We look for the share of Ge replaced by Si that brings the effective electron mass of NbCoGe (half-Heusler) to 0.798 mₑ, within 0.300 mₑ, using revTPSS calculations in VASP. The accessible settings are limited to 0, 25, 50, 75 and 100 %.

First run: 0 %, giving 1.596 mₑ. Since the first run sat at one end of the range and came out too high, only the settings on the opposite side are left. 25 % is next and gives 0.246 mₑ. The search ends without a match. Between 0 % and 25 % the result passes through 0.798 mₑ, but neither run falls within the tolerance. 25 % comes closest with 0.246 mₑ, and a straight line between the two results suggests about 15 %.